This search looks for the thickness of a film with (11-20) faces at which the electron affinity of TiSiC2 (P3m1) hits 4.13 eV to within 0.03 eV, using LDA as implemented in GPAW. We did not relax the structures again here. They come from an earlier relaxation with PBEsol. The setup allows runs at 4.9, 6.5, 8.1 and 9.7 Å and at nothing in between.

Starting point: 6.5 Å, which gives 3.75 eV.

Below target. To learn which way the value moves, we run at 4.9 Å as well and obtain 4.14 eV. That is within the tolerance, so the search ends here.